Consider 11 indium vacancies. Using PET-OMat-S+D3(BJ) in UPET 0.3.1, we calculate the defect formation energy candidate by candidate until one reaches 1.278 eV within 0.100 eV.

The outward shift of the neighbours of every candidate is already known from earlier calculations, and the values are collected in the following table.

| candidate | crystal structure | defect | mean outward shift of neighbours (Å) |
|---|---|---|---|
| YSc2InN4 | I-4m2 | In vacancy, cell of 31 atoms | 0.1 |
| Ga3InP4 | R3m | In vacancy, cell of 31 atoms | -0.4 |
| Al3InP4 | P3m1 | In vacancy, cell of 31 atoms | -0.4 |
| In5As2P2N | R3m | In vacancy (site 2 of 5), cell of 29 atoms | 0.5 |
| Ga3In3As5P | P3m1 | In vacancy (site 3 of 3), cell of 35 atoms | -0.5 |
| InSe | P-6m2 | In vacancy (site 2 of 2), cell of 31 atoms | -0.8 |
| GaIn3Se3S | P3m1 | In vacancy (site 1 of 3), cell of 31 atoms | -0.8 |
| In5Sb3As2 | R3m | In vacancy (site 5 of 5), cell of 29 atoms | -0.7 |
| Sc3InN4 | Pm-3m | In vacancy, cell of 31 atoms | 0.1 |
| GaIn2Sb2As | Pm | In vacancy (site 2 of 4), cell of 23 atoms | -0.4 |
| Sc2AlInN4 | P2/m | In vacancy, cell of 31 atoms | 0.0 |

The search is guided by a trend seen in earlier results for indium vacancies. In these, the ones with a larger outward shift of the neighbours mostly have a higher defect formation energy as well. For the In vacancy in GaIn2Sb2As, our first candidate, the result is 2.144 eV. We are above the target and therefore move to a smaller outward shift of the neighbours. For the In vacancy in In5Sb3As2, at -0.7 Å, we find 2.114 eV. The value lies above the target, so the next candidate should have a smaller outward shift of the neighbours. We take the In vacancy in InSe, with -0.8 Å, and obtain 1.272 eV. The result meets the condition, so this is the crystal sought, found after three runs.